The question is at which pressure the lattice parameter a of Al10WMo (P312) reaches 4.719 Å, within 0.008 Å. Calculations with PET-OMat-S in UPET answer it. No runs can be made at settings other than 0, 4, 8, 12 and 16 GPa.

The first run is made at 0 GPa. It gives 4.891 Å. The last result was too high. It follows from physics that pressure usually shortens the lattice parameters. The search accordingly proceeds to 8 GPa. The run gives 4.808 Å. By a straight line through the last two points, the target lies near 16.6 GPa. 16 GPa is the nearest setting available. It yields 4.721 Å. The target of 4.719 Å is met within the tolerance. The search stops here.